Crystals of two elements: finding a crystal by its volume per atom

The question: which of 9 crystals of two elements has a volume per atom of 11.4 Å³, within 0.2 Å³? The volume per atom is calculated with EAM in LAMMPS, for one candidate at a time.

The table below gives the known mean atomic mass of each candidate.

| candidate | mean atomic mass (u) |
|---|---|
| TaNi3 (Pmmn) | 89.3 |
| FeCo (Amm2) | 57.4 |
| TaAl (P-3m1) | 104.0 |
| TiW (R-3m) | 115.9 |
| CoCu (CsCl type) | 61.2 |
| CoCu3 (R-3m) | 62.4 |
| Cu3Au2 (C2/m) | 116.9 |
| AlMo3 (Immm) | 78.7 |
| AuPt2 (C2/c) | 195.7 |

For crystals of two elements, earlier results link mean atomic mass and volume per atom. Where the mean atomic mass is higher, the volume per atom is mostly larger too. That steers the search.

Start with AlMo3. The calculated volume per atom is 16.1 Å³.

Too high. The next candidate should have a lower mean atomic mass. We take CoCu (61.2 u), which gives 11.7 Å³.

That is too high. So we pick a crystal with a lower mean atomic mass: FeCo, whose mean atomic mass is 57.4 u. It gives 11.4 Å³.

So this crystal is the one sought. We stop here.